### Dependence of the lattice parameter c of CoCuAu (P3m1) on the pressure

This section determines the pressure that brings the lattice parameter c of CoCuAu (P3m1) to 12.65 Å, to within 0.01 Å, using EAM as implemented in LAMMPS. Calculations are available only at the settings 0, 2.5, 5, 7.5 and 10 GPa.

At 0 GPa, the first calculation yields 12.80 Å.

It is established that pressure usually shortens the lattice parameters. Since the value so far is too high, the search moved to 2.5 GPa, where the calculation gave 12.72 Å.

From the last two runs, a linear estimate puts the target at roughly 4.7 GPa. At 5 GPa, the nearest setting available, the result is 12.65 Å.

This is close enough to the target of 12.65 Å, and the search stops.